# Finding the strain along [0001] under uniaxial stress that gives GaIn2P3 (P3m1) the desired minimum direct gap

Calculations with PBE in Quantum ESPRESSO were used to determine at which strain along [0001] under uniaxial stress the minimum direct gap of GaIn2P3 (P3m1) comes to 0.573 eV, within 0.004 eV. Each structure entered these calculations after a prior relaxation with PBEsol. Runs are available at -0.75, 0, +0.75 and +1.5 % and at no other settings, which means the setting in question can only be one of these.

The initial run is made at 0 % and gives 0.599 eV. As the result is too high and the direction of change is not yet known, the next run is placed at −0.75 %, which yields 0.622 eV.

Drawing a straight line through the two most recent points puts the target at roughly +0.85 %, and the run at +0.75 %, the nearest available setting, yields 0.571 eV. This lies within the tolerance, so the search ends here after three runs.